# Which of the crystals that contain tungsten reaches the wanted formation energy

Task: among 9 crystals that contain tungsten, find one whose formation energy is −1.219 eV/atom, within 0.050 eV/atom. The formation energy comes from PBEsol calculations in VASP, done one at a time. The mean atomic mass of every candidate is known beforehand:

\begin{tabular}{lrr}
\hline
candidate & structure & mean atomic mass (u) \\
\hline
FeNiW2O8 & P2 & 51 \\
Ta2W3N5 & Cm & 98 \\
TaW2Mo & P2/m & 161 \\
TaWTe4 & Pmn2\_1 & 146 \\
RhRu3W2Mo2 & Pm & 121 \\
WMoSb2P2 & Cm & 98 \\
W3MoS12 & P4mm & 65 \\
TiAlPtW & P4mm & 113 \\
TaWN2 & Pmn2\_1 & 98 \\
\hline
\end{tabular}

Previous results for crystals that contain tungsten suggest a link: a higher mean atomic mass mostly comes with a higher formation energy. The choice of candidates follows this. First comes RhRu3W2Mo2, with a formation energy of 0.025 eV/atom. Too high. The search moves to a lower mean atomic mass and takes FeNiW2O8 (51 u). Its result is −1.780 eV/atom. A straight line through the last two results reaches the target at a mean atomic mass near 73 u. Next is W3MoS12, closest at 65 u, which gives −0.043 eV/atom. No match was found. Judging by the results so far and the rule behind the search, the mean atomic mass of the wanted crystal should lie between 51 u and 65 u. No candidate left to try has a mean atomic mass in that interval. The closest was FeNiW2O8, at −1.780 eV/atom.